### Screening films with (001) faces that contain sulfur for a target work function

To find which of 14 films with (001) faces that contain sulfur came to a work function of 3.68 eV, within 0.06 eV, candidates were calculated singly in VASP with PBEsol.

Values of mean nearest-neighbour distance from earlier calculations were available for all candidates and are given below.

```
candidate     crystal structure                     film  mean nearest-neighbour distance (Å)
RuSbS(001)               P2_1/c                    8.6 Å                                2.356
CoSbS(001)                 Pbca                   17.3 Å                                2.273
Cr5S4O6(001)                  –    7 Å, S at the surface                                1.876
NbS2(001)              I4_1/amd                   11.9 Å                                2.391
Hf3S4(001)                 C2/m                    5.6 Å                                2.532
ScSn2S3(001)                  –   8 Å, Sn at the surface                                2.642
PtS2(001)                  Pnnm                    5.5 Å                                2.171
MnS(001)                      –  12 Å, Mn at the surface                                2.437
EuS(001)                      –   9 Å, Eu at the surface                                2.823
OsSbS(001)               P2_1/c                    5.8 Å                                2.363
NiS2(001)                  Pa-3                    5.5 Å                                2.161
ScIn2S3(001)                  –   8 Å, In at the surface                                2.613
GaMo4S8(001)              F-43m                    4.8 Å                                2.300
Ni3TeS2(001)                  –  14 Å, Te at the surface                                2.297
```

For films with (001) faces that contain sulfur, earlier results indicated that the work function was mostly smaller where the mean nearest-neighbour distance was larger. This rule guided the search.

1. RuSbS(001) was calculated first. Its work function was 4.66 eV.
2. The value lay above the target, so ScIn2S3(001), with a larger mean nearest-neighbour distance (2.613 Å), followed. It gave 4.49 eV.
3. Too high. The search moved to a larger mean nearest-neighbour distance and chose EuS(001), at 2.823 Å, which gave 2.54 eV.
4. Taking a linear estimate through the two latest results, the target corresponded to a mean nearest-neighbour distance of about 2.700 Å. ScSn2S3(001) came nearest with 2.642 Å and gave 3.65 eV.

This crystal matched the target of 3.68 eV, and the search was ended after four runs.